The runs below search 12 films that contain vanadium for one whose density of states near the Fermi level is 0.37 states/eV per atom, allowing 0.02 states/eV per atom either way. Each run covers one candidate and uses PBEsol in GPAW 26.7.0.

Earlier calculations give the mean nearest-neighbour distance for every candidate, as shown in the following table.

| candidate | crystal structure | film | mean nearest-neighbour distance (Å) |
|---|---|---|---|
| V2SeS(100) | Pmmn | 8.0 Å | 2.29 |
| ZrVP(100) | Pnma | 6.6 Å | 2.47 |
| VCrSi4(0001) | – | 8 Å, Cr at the surface | 2.42 |
| VWGe4(110) | C2/m | 9.1 Å | 2.60 |
| VO2(001) | rutile | 4.2 Å | 1.81 |
| V5S2O8(100) | – | 11 Å, S at the surface | 1.90 |
| Ta4V2C3(10-10) | – | 8 Å, V at the surface | 2.10 |
| Ti3VSi2(100) | – | 10 Å, V at the surface | 2.36 |
| V2Al5(100) | P4/mbm | 9.0 Å | 2.62 |
| Ta2NbV2C5(001) | Immm | 7.7 Å | 2.12 |
| V4GaS8(001) | F-43m | 9.6 Å | 2.27 |
| V2AlGa4(100) | – | 9 Å, Al at the surface | 2.58 |

Within films that contain vanadium, previous results show a link between the two properties: a larger mean nearest-neighbour distance mostly means a higher density of states near the Fermi level. The next candidate is chosen with this in mind.

The search begins with Ta2NbV2C5(001), which gives 0.52 states/eV per atom. To bring the result down, the search picks a crystal with a smaller mean nearest-neighbour distance: V5S2O8(100) (1.90 Å). It gives 0.47 states/eV per atom. Too high, so the next choice is VO2(001), whose mean nearest-neighbour distance is smaller (1.81 Å). The result is 0.36 states/eV per atom. This is the crystal that was looked for, found after three runs.